We have 9 crystals of four elements, and we want to find one with a band gap of 1.588 eV, within 0.060 eV. The band gap is calculated with PBE in SIESTA, one candidate at a time. The atomic positions and cell shapes come from an earlier relaxation with r2SCAN.

Before we start, it helps to look at the known mean atomic mass of each candidate, listed below.

```
candidate   structure  mean atomic mass (u)
ScAlBN3          P3m1                  20.8
TiCuRhW          P4mm                  99.5
TiCuRuW          P4mm                  99.1
CsCa4AsO3       P-6m2                  46.2
NaLiSb2Se4       Pmm2                  73.7
Cs2CdPbBr6     P4/mmm                 106.5
GaInBiAs          R3m                 117.1
TaNb5As3P3         Cm                  80.3
Li2NbSbO6        P4/m                  32.5
```

Among crystals of four elements, a higher mean atomic mass mostly goes together with a smaller band gap, as earlier results show. This gives us a useful hint for choosing the next candidate.

First we take Cs2CdPbBr6, for which the band gap is 0.788 eV. Too low. So the next pick has a lower mean atomic mass. TaNb5As3P3, with 80.3 u, gives 0.000 eV. Against our expectation, TaNb5As3P3 lands further from the target. This reminds us that the mean atomic mass is not the whole story. We carry on with the search. Since the value is too low, a crystal with a lower mean atomic mass is chosen next. This is ScAlBN3, with 20.8 u, and it gives 2.707 eV. If we draw a straight line through the last two results, it reaches the target at a mean atomic mass of roughly 45.4 u. The closest remaining candidate is CsCa4AsO3 (46.2 u), which gives 1.590 eV. That is within the tolerance, which means we have found the crystal we wanted.